## Finding a match for a given mean nearest-neighbour distance in crystals of space group P-1

This memo tracks a search over 9 crystals of space group P-1. Target mean nearest-neighbour distance: 2.626 Å, within 0.030 Å. Runs use PBEsol in VASP 6.6.1, one crystal at a time. The search starts from the known mean atomic mass of each crystal, listed here.

```
candidate	mean atomic mass (u)
RuSb4	118
Sn3Se2S2	83
AgSiF6	31
AgGeF6	37
KLi3PbO4	37
Zr2SiSnO8	38
Al3In2	62
AgSnF6	43
AgPbF6	54
```

Earlier results on crystals of space group P-1 are used here. In that group, the mean nearest-neighbour distance is mostly larger where the mean atomic mass is higher.

First candidate: AgPbF6. Its mean nearest-neighbour distance is 2.068 Å. Too low. We choose RuSb4, with a higher mean atomic mass of 118 u. It gives 2.628 Å. That matches the target of 2.626 Å. This is the crystal sought.